The biaxial strain in the (100) plane at which AlIn3Sb2As2 (C2) has an in-plane stress of −1.3 GPa (tolerance 0.1 GPa) is determined from a series of r2SCAN calculations with VASP 6.6.1. Calculations are available only at -1.6, -0.8, +0.8 and +1.6 %.

The first run, at −0.8 %, gives −0.6 GPa. It is known that more stretching needs more tensile stress. As the value so far is too high, the search continued with −1.6 %. The result was −1.3 GPa. This satisfies the tolerance for the target value −1.3 GPa, and the search ends after two runs.